Goal: among 11 crystals of four elements, find one with a volume per atom of 16.9 Å³ within 0.8 Å³. Each candidate is calculated in turn with r2SCAN+rVV10 using the unnamed code. Listed below: the known mean atomic mass of all candidates.

| candidate | mean atomic mass (u) |
|---|---|
| SiH9C3Cl (P2_1/m) | 7.8 |
| TiAlCoRu (F-43m) | 58.7 |
| MgZn2Sn5O8 (Pmm2) | 54.8 |
| Ti4ZnPbN2 (P-6m2) | 61.5 |
| ZrAl2PbO6 (R32) | 44.8 |
| BaZrAl2O6 (R32) | 37.9 |
| Pb6Te3SeS2 (Pmmm) | 147.4 |
| La2ZrPbO6 (R32) | 67.2 |
| RbKNb2O6 (I4mm) | 40.6 |
| BaPbPCl (Pmm2) | 102.7 |
| TiMoSe2S2 (P3m1) | 61.0 |

For crystals of four elements, a higher mean atomic mass has mostly gone with a larger volume per atom in earlier results. The choice is guided by that.

1. The first candidate is Pb6Te3SeS2, and its volume per atom comes out as 30.9 Å³.
2. Too high. Turning to a lower mean atomic mass, the next candidate is La2ZrPbO6 (67.2 u), which gives 17.2 Å³.

With a result matching 16.9 Å³, this crystal is the one looked for. It took two runs.